Finding the strain along the line at right angles to a shortest lattice vector under uniaxial stress at which MgZnPI (single layer) has the desired minimum direct gap

The aim is to find the strain along the line at right angles to a shortest lattice vector under uniaxial stress at which the minimum direct gap of MgZnPI (single layer) comes to 1.023 eV, within 0.008 eV. Calculations with PBE+D3(BJ) in GPAW 26.7.0 are used for this. The structures used were those relaxed previously with LDA, a separate method. Only the settings 0, +1, +2 and +3 % are available for runs.

A first run is made at 0 %. It gives 1.182 eV. Since the first run was made at an extreme setting and returned a value that was too high, the search can continue in one direction only. The next run used +2 % and gave 1.074 eV. A linear estimate through the two latest runs gives about +2.9 %. The run at the nearest setting, +3 %, yields 1.028 eV. The result lies within the tolerance of the target value, so the search is complete after three runs.